Among 10 crystals that contain osmium, the aim is to find one with a maximum zone-centre phonon frequency without LO shift of 439.8 cm⁻¹, within 40.0 cm⁻¹, by calculating the maximum zone-centre phonon frequency without LO shift with PET-OMat-S in UPET 0.3.1 for one candidate after another. The table below summarises the mean nearest-neighbour distance of the candidates, known from earlier calculations.

```
candidate   structure  mean nearest-neighbour distance (Å)
YOs2ReSi2        Cmmm                               2.5797
NiPt2Os        P4/mmm                               2.7112
Sc4AlInOs2       Pmmm                               2.8453
Li2IrOsO6         R-3                               1.9261
ZrOs        CsCl type                               2.8443
MgTiOs2C4        P4mm                               1.7492
OsS2             Pa-3                               2.3054
MgHfOs2C4        P4mm                               1.7783
Pt2Os            Immm                               2.7138
OsSb2            Pnnm                               2.6528
```

Among crystals that contain osmium, a larger mean nearest-neighbour distance has mostly gone with a lower maximum zone-centre phonon frequency without LO shift in earlier results, and this guides the search.

1. To begin with, Li2IrOsO6 is calculated and yields 680.5 cm⁻¹.
2. Next, because the value is too high, comes OsS2, whose mean nearest-neighbour distance of 2.3054 Å is larger. Its result is 445.8 cm⁻¹.

The crystal thus meets the target within the tolerance, and the search ended.